The biaxial strain in the (001) plane at which Fe3Se2S (P4/nmm) reaches a given density

This part of the data set asks at which biaxial strain in the (001) plane the density of Fe3Se2S (P4/nmm) reaches 5.752 g/cm³, within 0.008 g/cm³. The answer comes from calculations with rev-vdW-DF2 in VASP. The data set contains runs for -1.6, -0.8, 0, +0.8 and +1.6 %, and for no other settings.

The search starts at 0 %, where the result is 5.707 g/cm³.

So far the value is too low. It is known that stretching a crystal usually lowers its density. This points to -0.8 % as the next setting, and the run there gives 5.750 g/cm³.

This meets the target of 5.752 g/cm³ within the tolerance. The search took two runs in total.